## The mean nearest-neighbour distance of CdTe (zinc blende) as a function of pressure

At which pressure does the mean nearest-neighbour distance of CdTe (zinc blende) come to 2.73 Å, within 0.01 Å? We answer this with calculations using Stillinger-Weber in LAMMPS. Calculations were possible only at 0, 1.5, 3 and 6 GPa.

At 1.5 GPa, the first calculation gives 2.77 Å. The value so far is too high. Since pressure usually brings the atoms closer together, the next setting should lie on the side that corrects this, so we try 6 GPa, which gives 2.66 Å.

From the last two runs, a linear estimate gives about 3.1 GPa. We take the nearest available setting, 3 GPa, and obtain 2.73 Å. With this result inside the tolerance, we can stop the search.